In this exercise, the maximum zone-centre phonon frequency without LO shift of 14 crystals of two elements is calculated one at a time with PBEsol in ABINIT until one comes within 20.0 cm⁻¹ of 391.1 cm⁻¹. Before starting, look at the bulk modulus of the candidates, which earlier calculations provide:

```
candidate	bulk modulus (GPa)
ScS (rock salt)	110.83
SiC (zinc blende)	221.39
ZrN (rock salt)	270.17
AlP (zinc blende)	86.71
CdO (wurtzite)	102.58
AlSb (zinc blende)	53.92
ZrRu (CsCl type)	199.10
Zr3Hf (Cu3Au type)	100.52
BP (wurtzite)	169.79
MgAu (CsCl type)	92.78
Sc4C3 (R-3m)	122.55
ZrC (rock salt)	236.75
BAs (zinc blende)	140.43
Ag2S (Pn-3m)	54.59
```

In earlier results for crystals of two elements, crystals with a higher bulk modulus mostly show a higher maximum zone-centre phonon frequency without LO shift. That is the rule used here to select candidates. We start with AlP. Its maximum zone-centre phonon frequency without LO shift comes out as 436.2 cm⁻¹. Since the result is too high, we pick a crystal with a lower bulk modulus, namely Ag2S (54.59 GPa), and get 382.1 cm⁻¹. The search among the candidates therefore ends with this crystal, whose result lies within the tolerance.